Looking for a density of 6.9 g/cm³ within 0.3 g/cm³ among 14 crystals that contain hafnium, calculating one candidate at a time with SevenNet-l3i5 in SevenNet.

Here is the mean atomic mass for every candidate, known before the search:

| candidate | mean atomic mass (u) |
|---|---|
| HfTiN2O (Cc) | 54 |
| Ba2Hf2Te3Se3 (P-6m2) | 125 |
| HfO2 (P3_121) | 70 |
| ZrHf6TiN8 (Cm) | 83 |
| HfSnO4 (P-42_1m) | 60 |
| Hf3As2 (C2/m) | 137 |
| HfSiSn2O8 (Pmmm) | 48 |
| Hf2TiC3 (P-3m1) | 73 |
| Hf3C2N (I4/mmm) | 96 |
| Sr2ZrHfO6 (I4/m) | 54 |
| Hf2Si4GeSnO16 (P-4m2) | 38 |
| Ba3HfTi2O9 (Amm2) | 55 |
| HfTi2SiO8 (Pmmm) | 36 |
| HfWN2 (P-6m2) | 98 |

Earlier results for crystals that contain hafnium show that those with a higher mean atomic mass mostly have a higher density, which helps pick the next candidate. Run 1 is HfSnO4, and the density comes out as 7.9 g/cm³. Since the value exceeds the target, the next candidate is HfSiSn2O8, whose mean atomic mass is lower at 48 u. Its result is 6.8 g/cm³. This is the crystal we were looking for, found after two runs.